### Tuning the density of Al2O3 (R-3c) by varying the pressure

To find the pressure at which Al2O3 (R-3c) has a density of 3.969 g/cm³ (within 0.005 g/cm³), I ran PET-OMat-S calculations in UPET 0.3.1. Runs are restricted to the following settings: 0, 1.5, 3 and 6 GPa.

At 0 GPa, the first calculation gives 3.869 g/cm³.

So far the value is too low. The next setting follows from the fact that pressure raises the density, which points to 3 GPa. Its result is 3.918 g/cm³.

A straight line through the last two runs reaches the target at about 6.1 GPa. The nearest available setting is 6 GPa, which gives 3.966 g/cm³.

With this result inside the tolerance, the search is complete after three runs.